We now ask at which biaxial strain in the (001) plane the density of SiGe2Pb (P-4m2) reaches 6.063 g/cm³, to within 0.006 g/cm³, and we answer this with calculations using PET-MAD-S 1.6 in UPET 0.3.1. Here the choice is limited: a run can be performed at -1, -0.5, 0, +0.5 and +1 %, and at no other setting.

The search opens with a run at +1 %, which gives 5.957 g/cm³.

So far the result is too low. Physics tells us that stretching a crystal usually lowers its density, and following that hint we move to +0.5 %, where the value comes out at 5.986 g/cm³.

The straight line through the two most recent runs crosses the target at about -0.83 %. Taking the closest available setting, -1 %, we find 6.076 g/cm³.

Because the target sits between the results at -1 % and +0.5 %, we next try 0 %, between those settings, and find 6.016 g/cm³.

With the target enclosed by the runs at -1 % and 0 %, we choose -0.5 %, which lies between them, and the calculation gives 6.046 g/cm³.

The target of 6.063 g/cm³ falls between the results for -1 % and -0.5 %, two adjacent settings, and neither is close enough to count. We therefore report the closer one, -1 %, with 6.076 g/cm³, and note that a linear estimate puts the target at about -0.78 %.

The table below collects all of the runs just described, listed in the order in which they were carried out.

| strain (%) | density (g/cm³) |
|---|---|
| 1 | 5.957 |
| 0.5 | 5.986 |
| -1 | 6.076 |
| 0 | 6.016 |
| -0.5 | 6.046 |